# Log: volume per atom of AlAgS2 (I-42d) as a function of biaxial strain in the (100) plane

Goal: a volume per atom of 20.88 Å³ for AlAgS2 (I-42d), within 0.03 Å³, by tuning the biaxial strain in the (100) plane. Calculations: r2SCAN in VASP. My runs have to be done at one of -2, -1, 0, +1 and +2 %.

The first run, at 0 %, gives 21.17 Å³. Result is too high. From physics, stretching a crystal usually gives it more volume. Next I ran −2 %, and it gave 20.86 Å³. Good enough: the result is within tolerance, and I made two runs in total.